### On the strain along [11-20] under uniaxial stress required for a given mean nearest-neighbour distance of HfTiSe4 (P-3m1)

This problem asks for the strain along [11-20] under uniaxial stress that brings the mean nearest-neighbour distance of HfTiSe4 (P-3m1) to 2.6052 Å, within 0.0004 Å. Each run is an r2SCAN+D3(BJ) calculation in VASP. The settings for which runs can be made are limited to 0, +1, +2 and +3 %. Values between or beyond these cannot be calculated.

The search begins at 0 %, where the result is 2.6079 Å. The first run, at the extreme setting, gave a value that was too high, which leaves only one direction open. The run at +2 % comes next and yields 2.6023 Å. The straight line through the two most recent results meets the target at roughly +1.0 %. At +1 %, the nearest setting available, the result is 2.6051 Å. This is within the tolerance, and the search ends here.